In this exercise we look among 14 crystals of space group Cm for one with a formation energy of -1.188 eV/atom, within 0.060 eV/atom. The formation energy is calculated for one candidate at a time with PBE in Quantum ESPRESSO 7.5.

The following table shows the mean nearest-neighbour distance for each candidate, as obtained in earlier calculations.

| candidate | mean nearest-neighbour distance (Å) |
|---|---|
| ZnAl | 2.80 |
| Al2InN3 | 1.94 |
| Si4GeC3 | 1.97 |
| Ti3Mo3Ge5 | 2.49 |
| MgZn2CdO4 | 2.02 |
| Al6PN5 | 1.94 |
| Ti7TaSiC3 | 2.14 |
| Al2InSbAs2 | 2.54 |
| InAlSb2 | 2.86 |
| ZnHg2Se2S | 2.48 |
| In2GeSnO7 | 1.91 |
| ScAl2GaIn2N6 | 1.98 |
| MnFeAs2O6 | 1.87 |
| Al2GaSbAs2 | 2.52 |

Since earlier results for crystals of space group Cm show that those with a larger mean nearest-neighbour distance mostly have a higher formation energy, we let the mean nearest-neighbour distance guide our choice.

Our first choice is Al2InN3. Its formation energy is -0.843 eV/atom. Too high. A crystal with a smaller mean nearest-neighbour distance should bring us closer, so we try MnFeAs2O6 with 1.87 Å, which gives -1.217 eV/atom. That makes this crystal the one sought, and no further candidates need to be checked.